Problem: at which pressure does the density of Ca2Ni6P5 (I4/mmm) reach 5.71 g/cm³, within 0.01 g/cm³? We answer this with r2SCAN calculations in VASP 6.6.1. Calculations are available only at the following settings: 0, 2, 4 and 6 GPa.

We begin at 0 GPa and obtain 5.56 g/cm³. Recall that pressure raises the density. The value so far being too low, the next run takes 4 GPa, and the result is 5.71 g/cm³. With this result inside the tolerance, the search ends after two runs.